### Density of Al2AsP (R3m) as a function of biaxial strain in the (0001) plane

The question addressed here is at which biaxial strain in the (0001) plane the density of Al2AsP (R3m) comes to 3.096 g/cm³ within 0.005 g/cm³. Calculations with PET-MAD-S 1.6 in UPET provide the answer. Calculations are available only at the settings -1, -0.5, 0, +0.5 and +1 %.

At 0 %, the initial run gives 3.059 g/cm³. Physical reasoning fixes the next step. The present value is too low, and stretching a crystal usually lowers its density, so the search continues with -1 %, giving 3.105 g/cm³. The target lies between the results at -1 % and 0 %, so the next run is made at -0.5 %, between them. It gives 3.081 g/cm³. Between the neighbouring settings -1 % and -0.5 % the result passes the target of 3.096 g/cm³, yet neither value is within the tolerance. The best available approximation is -1 %, which gives 3.105 g/cm³. Linear interpolation places the target at roughly -0.81 %.